At which strain along [111] under uniaxial stress does the volume per atom of Li2Se (antifluorite) reach 18.00 Å³, within 0.03 Å³? This is answered here by calculations with PET-MAD-S 1.6 in UPET 0.3.1. For this question, results exist at -2, -1, 0, +1 and +2 % only.

Run one is made at 0 %. It gives 17.86 Å³.

The value so far is too low. Since stretching a crystal usually gives it more volume, the next setting to try is +1 %, which gives 18.00 Å³. Since this lies within the tolerance, the search is finished.